The aim was to find which of 14 crystals of space group I4mm has a volume per atom of 18.935 Å³, within 0.300 Å³. Candidates were calculated one after another using PET-OMAD-S+D3(BJ) in UPET 0.3.1.

The candidates and their known mean atomic mass are listed below.

```
candidate    mean atomic mass (u)
Y2Sc4GaN7                    37.5
HfTiPb2O6                    73.7
Y2Sc4AlN7                    34.5
TiWO5                        44.5
TaVO5                        44.6
Y2Sc4InN7                    40.8
WSiO5                        41.7
HfWO5                        63.2
ZrSnPb2O6                    72.0
ZrHf3Si4Se4                  87.9
SrLaGaO4                     51.5
Zr3HfSi4Se4                  73.4
WSnO5                        54.6
BaSrTi2O6                    41.7
```

For crystals of space group I4mm, earlier results indicate that the volume per atom is mostly larger where the mean atomic mass is higher. The choice of candidates follows this trend.

For the first candidate, WSnO5, the volume per atom came out as 18.377 Å³.

The last result fell short of the target. We therefore moved to a higher mean atomic mass and calculated HfWO5 (63.2 u), obtaining 19.010 Å³.

It is therefore the crystal that was looked for. The search required two runs.